The goal is a linear thermal expansion coefficient at 300 K of 24.11 ×10⁻⁶/K for Li (fcc), with a tolerance of 1.00 ×10⁻⁶/K. We vary the share of Li replaced by Cu and calculate each case with PBEsol in VASP 6.6.1. The available settings are limited to 0, 25, 50, 75 and 100 %. Other settings cannot be computed.

A first calculation at 25 % gives 35.05 ×10⁻⁶/K.

That is too high. One run does not show which way to go, so a second run follows at 50 %. It gives 23.41 ×10⁻⁶/K. At 50 % we obtain 23.41 ×10⁻⁶/K, and the target is met. In total the search took two runs.